**On the biaxial strain in the (0001) plane at which Nb2WMo2 (R-3m) attains a set mean nearest-neighbour distance**

The biaxial strain in the (0001) plane is to be found at which Nb2WMo2 (R-3m) has a mean nearest-neighbour distance of 2.7203 Å, within 0.0020 Å. Calculations are done with PET-OMAD-S in UPET. The available settings are limited to -3, -2, -1 and 0 %.

A first run at 0 % gives 2.7321 Å. So far the result is too high. It is known that stretching a crystal usually moves its atoms apart. The next setting was therefore -2 %, which gave 2.7020 Å. The last two runs, joined by a straight line, point to about -0.8 %. At -1 %, the nearest available, 2.7215 Å is obtained. This result lies within the tolerance, so no further runs are needed. Total: three runs.